# Finding the pressure at which Li2O (antifluorite) reaches a target band gap

This section seeks the pressure that brings the band gap of Li2O (antifluorite) to 6.777 eV, within 0.006 eV. The calculations are done with HSE06@PBE in GPAW. The crystal structures had been relaxed beforehand with r2SCAN. Only the settings 0, 1.5, 3, 4.5 and 6 GPa were available for the runs.

The first run, at 0 GPa, gives 6.684 eV. Because the opening run already used the outermost setting and came out too low, the search could move in one direction only. The next run used 3 GPa, with the result 6.746 eV.

From a straight line through the last two points, about 4.5 GPa should reach the target. Running at the nearest setting, 4.5 GPa, gives 6.777 eV. The tolerance is satisfied at this point, which concludes the search.